At which share of Te replaced by P does the gap between filled and empty levels of PtTe2 (sheet) reach 0.347 eV, within 0.040 eV? To answer this, we ran r2SCAN calculations in VASP. Keep in mind that results exist only at 0, 4.17, 7.14 and 12.5 %.

The search begins at 12.5 %, with a result of 0.016 eV. At the end of the range, the first run gave a value that is too low. That leaves settings on one side only. Next is 7.14 %, which gives 0.220 eV. From the last two runs, a linear estimate gives roughly 3.8 %. The next run is at 4.17 %, the nearest available, and gives 0.363 eV. That is within the tolerance, so the search stops here.